Which of 13 crystals that contain lanthanum has a formation energy of −2.6494 eV/atom, within 0.0900 eV/atom? To find out, the formation energy is calculated with HSE06 in the unnamed code for one candidate at a time.

The table below lists the mean nearest-neighbour distance of each candidate, as known from earlier calculations.

| candidate | mean nearest-neighbour distance (Å) |
|---|---|
| LaGa2Ag3O6 (C2/m) | 2.07 |
| La2InFeO6 (R-3) | 2.10 |
| La2CuAg (P4/mmm) | 3.23 |
| La4TeSO4 (Cmmm) | 2.59 |
| La2YO2 (I4/mmm) | 2.70 |
| La2MgHfO6 (R-3) | 2.13 |
| La2CdSiO6 (R-3) | 1.96 |
| La3YO (Pm-3m) | 2.81 |
| La2Se3 (P-3m1) | 3.00 |
| LaYGa2O6 (R32) | 2.04 |
| La2MoO2 (I4/mmm) | 2.65 |
| La3LuAl4O12 (Im-3m) | 2.03 |
| La2NiSe4 (I4/mmm) | 2.63 |

Earlier results for crystals that contain lanthanum show that those with a larger mean nearest-neighbour distance mostly have a higher formation energy. We use this to guide the choice among the candidates. The first candidate is LaYGa2O6. Its formation energy is −2.7793 eV/atom. The result lies below the target, and we therefore turn to a crystal with a larger mean nearest-neighbour distance: La2InFeO6, whose mean nearest-neighbour distance is 2.10 Å. It gives −2.6177 eV/atom. With this value inside the tolerance, the search is complete after two runs, and this crystal is the one sought.